The task is to find the share of Zn replaced by Mg at which the lattice parameter c of Zn2HgSe3 (Imm2) reaches 6.0456 Å, within 0.0050 Å. We answer this with MACE-MPA-0 calculations in MACE. The settings we are able to run are 0, 25, 50, 75 and 100 %, and no others.

Our starting point is 0 %, with a result of 5.9544 Å. The first run used the setting at one end of the range, and its result was too low. That leaves only the settings on one side, so the next run uses 50 %, which gives 6.0325 Å. The last step went the right way but not far enough, so we go further, to 75 %. That gives 6.0576 Å. Between 50 % and 75 % there is no further setting to try, and neither of them lands within the tolerance of the target. Of the two, 75 % comes closest with 6.0576 Å. If we draw a straight line between the results, 6.0456 Å is reached at about 63 %.